To find where the density of states near the Fermi level of MnCoSn2 (Heusler) equals 0.779 states/eV per atom within 0.003 states/eV per atom, we vary the biaxial strain in the (111) plane and calculate each setting with LAK in VASP 6.6.1. A relaxation with PBEsol provides the crystal structures used here. We compute this quantity only at -2.4, -1.6, -0.8 and 0 %.

The first run, at 0 %, gives 1.035 states/eV per atom.

The search starts at one end of the range, where the value turns out too high. The remaining settings all lie on one side, and the run with -0.8 % returns 0.826 states/eV per atom.

Since the step points in the right direction but is too small, the next run is at -1.6 %. It yields 0.781 states/eV per atom.

With this value inside the tolerance around the target of 0.779 states/eV per atom, the search concludes.